**Finding the biaxial strain in the (001) plane that gives AlRu (CsCl type) a chosen in-plane stress**

For AlRu (CsCl type), we want the biaxial strain in the (001) plane that gives an in-plane stress of 6.22 GPa within 0.70 GPa. Calculations with CHGNet 0.3.0 in the chgnet package settle this. Keep in mind that runs can be done only at -3, -1.5, +1.5 and +3 %.

The first run, at -3 %, gives -6.84 GPa. The current result is too low. We know that more stretching needs more tensile stress, so we move to -1.5 %, and the value there is -3.33 GPa. A linear estimate from the last two runs puts the target near +2.6 %. We run at +3 %, the closest setting available, and get 6.33 GPa. That is within the tolerance, which ends the search after three runs.